Screening films that contain nitrogen for density of states near the Fermi level

Among 12 films that contain nitrogen, one with a density of states near the Fermi level of 0.77 states/eV per atom within 0.03 states/eV per atom is sought. Candidates are calculated one after another using PBEsol in VASP. The table below lists the mean nearest-neighbour distance of each candidate, taken from earlier calculations.

```
candidate,crystal structure,film,mean nearest-neighbour distance (Å)
Zr2HfCN2(10-10),P-3m1,11.2 Å,2.17
Ta2NbN3(010),Amm2,4.4 Å,2.10
W2MoN3(11-20),P-6m2,7.1 Å,2.10
TiWN2(11-20),P-6m2,5.7 Å,2.04
HfTi2N2O(110),I4mm,4.3 Å,2.10
Ti2N(11-20),R-3m,7.5 Å,1.99
Cu2NCl(100),C2,7.1 Å,1.88
TaMo2SbN2(110),P4mm,4.4 Å,2.04
NbN(11-20),WC type,7.3 Å,2.13
WN(11-20),WC type,4.3 Å,2.10
HfN(001),rock salt,6.8 Å,2.19
Zr2TiN3(10-10),–,"8 Å, Ti at the surface",2.18
```

Earlier calculations on films that contain nitrogen indicate that mean nearest-neighbour distance and density of states near the Fermi level mostly move in opposite directions: a larger mean nearest-neighbour distance usually accompanies a lower density of states near the Fermi level. The candidates are chosen accordingly. For the first candidate, HfTi2N2O(110), the calculation gives 0.51 states/eV per atom. As the result falls short of the target, the next candidate has a smaller mean nearest-neighbour distance. This is Ti2N(11-20), at 1.99 Å, which gives 0.99 states/eV per atom. As the result exceeds the target, the next candidate has a larger mean nearest-neighbour distance. This is TiWN2(11-20), at 2.04 Å, which gives 0.76 states/eV per atom. This crystal thus meets the target of 0.77 states/eV per atom within the tolerance and ends the search after three runs.